Which strain along [1-100] under uniaxial stress gives AlGa5In2P8 (P3m1) the right minimum direct gap

The question here is at which strain along [1-100] under uniaxial stress the minimum direct gap of AlGa5In2P8 (P3m1) reaches 0.589 eV, within 0.010 eV. We'll answer it with PBEsol calculations in Quantum ESPRESSO. We can only run it at 0, +1, +2 and +3 %, so those are the settings to pick from.

Starting at +3 %, we get 0.406 eV. Too low on the first try, and that was at the end of the range, so there is nothing further in that direction. We go to +2 %, which comes out at 0.499 eV. The linear estimate from the last two runs puts the target at about +1.0 %. At +1 %, the nearest option, we get 0.588 eV. That's within the tolerance of the target, so we can stop here.